### Screening crystals that contain sulfur for a target minimum direct gap

Which of 12 crystals that contain sulfur has a minimum direct gap of 1.79 eV? A deviation of up to 0.03 eV is accepted. The minimum direct gap is computed with PBE+D3(BJ) in the unnamed code, for one crystal after another.

For each candidate, the volume per atom is already known from earlier calculations. The table shows these values.

| candidate | structure | volume per atom (Å³) |
|---|---|---|
| GeS | GeS type | 21.4 |
| MoS2 | 3R-MoS2 type | 17.2 |
| SnS2 | CdI2 type | 22.6 |
| WS2 | 2H-MoS2 type | 17.4 |
| SnS | GeS type | 23.8 |
| ZrS2 | CdI2 type | 21.8 |
| HfS2 | CdI2 type | 21.6 |
| MoS2 | P6_3/mmc | 17.3 |
| GaS | P6_3/mmc | 21.6 |
| MoS2 | 2H-MoS2 type | 17.3 |
| MgS | rock salt | 17.1 |
| PbS | Cmcm | 25.5 |

For crystals that contain sulfur, earlier results show a trend. Where the volume per atom is larger, the minimum direct gap is mostly smaller. The choice of candidates follows this trend. The search starts with MoS2 (P6_3/mmc). The result is 1.70 eV. Since the value is too low, the next crystal needs a smaller volume per atom. MgS has a volume per atom of 17.1 Å³. Its calculated value is 3.95 eV. Since the value is too high, the next crystal needs a larger volume per atom. MoS2 (3R-MoS2 type) has a volume per atom of 17.2 Å³. Its calculated value is 1.77 eV. The sought crystal has been found. No further candidates are checked.